The task is to find the biaxial strain in the (100) plane at which MgZn4O5 (Cm) has a density of 4.83 g/cm³, to within 0.01 g/cm³, using calculations with PBE in VASP 6.6.1. The set of possible settings is fixed: runs can be made at -2, -1, 0, +1 and +2 %, but not at any other value.

Our first run is at 0 %, and it comes out at 4.92 g/cm³. Our current result is too high, and we know that stretching a crystal usually lowers its density. This tells us which side of the range to search, and the next run, with +2 %, gives 4.83 g/cm³. This result is within the tolerance, which completes the search.